Our target is a strain normal to the plane of 0.40 % for B2AsN (P-4m2), within 0.09 %. We vary the biaxial strain in the (001) plane and calculate each setting with optB86b-vdW in VASP. The answer has to come from a fixed set of settings, because runs are possible only at -2, -1, +1 and +2 %.

At +1 %, our first run yields -0.46 %. The last value is too low, and a crystal that is stretched in a plane usually gets thinner across it. So we step to -1 %, where the calculation returns 0.46 %.

This result meets the target within the tolerance, and the search ends. Interpolating between the runs, we would reach exactly 0.40 % at about -0.87 %.